A crystal with a formation energy of −0.20 eV/atom, within 0.03 eV/atom, was searched for among 9 crystals that contain mercury. To this end, the formation energy was computed with Quantum ESPRESSO 7.5, using PBE, for one candidate at a time. The mean atomic mass of each candidate, which is already known, is listed in the following table.

| candidate | mean atomic mass (u) |
|---|---|
| CuHg2Ir (P4/mmm) | 164.24 |
| Zn4HgS5 (R3m) | 62.24 |
| Cd5Hg3SeS7 (R3m) | 91.70 |
| Zn7HgSe4S4 (Pm) | 68.90 |
| Ag2Hg3BrCl4 (R3m) | 103.92 |
| Hg5Te2SeS2 (I4mm) | 140.12 |
| ZnHgSe2 (R3m) | 105.98 |
| CdHg4TeS4 (R3m) | 117.06 |
| CaHgP (P-62m) | 90.55 |

For crystals that contain mercury, earlier results indicate that the formation energy is mostly higher when the mean atomic mass is higher. This relation was applied in selecting the candidates.

The first candidate was CuHg2Ir, for which a formation energy of 0.40 eV/atom was obtained. The value being above the target, the next candidate was ZnHgSe2, which has a lower mean atomic mass (105.98 u). It gave −0.42 eV/atom. According to a linear estimate, the target corresponded to a mean atomic mass of about 121.61 u. The next candidate was CdHg4TeS4 (117.06 u), which gave −0.21 eV/atom. This crystal is therefore the one that was sought, and the search was ended.